The aim here is to find the biaxial strain in the (0001) plane at which TaN (P-62m) has a density of 14.491 g/cm³, within 0.040 g/cm³. The density was calculated with PBEsol in VASP. The setting can take only the values -3, -2, -1 and 0 %, and no other values were available for the calculations.

A first run at -1 % gives 14.614 g/cm³. Our value is too high. We know that stretching a crystal usually lowers its density, so the next setting to try is 0 %, and it yields 14.398 g/cm³. Settings -1 % and 0 % are adjacent, and their results enclose the target of 14.491 g/cm³. Neither is close enough, however. The best available choice is 0 %, which gives 14.398 g/cm³. Drawing a straight line between the two results, one would expect the target near -0.4 %.